**Finding a target effective hole mass among crystals of space group R3m that contain selenium**

We search among 10 crystals of space group R3m that contain selenium for one with an effective hole mass of 0.126 mₑ. A difference of 0.010 mₑ is allowed. Each candidate is calculated in turn with PBE in VASP.

We already have the minimum direct gap for all candidates from earlier calculations. They are listed below.

```
candidate,minimum direct gap (eV)
CdPb4Te4Se,0.8
Mg4SnTeSe4,1.3
NaYTeSe,2.2
Cd5Te4Se,0.3
Zn2Cd3SeS4,0.6
Mg2Cd3Te4Se,0.6
Cd2Pb3SeS4,0.9
ZnPb3Se3S,1.5
Zn3CdSe4,0.7
Mg2Zn3Se5,1.5
```

Earlier results for crystals of space group R3m that contain selenium show a pattern. Those with a larger minimum direct gap mostly have a larger effective hole mass. We use this to choose the next candidate.

The search begins with Zn2Cd3SeS4, which gives 0.358 mₑ. The value is above the target. Next comes Cd5Te4Se, whose minimum direct gap is smaller at 0.3 eV. The result is 0.123 mₑ. So this is the crystal we were looking for.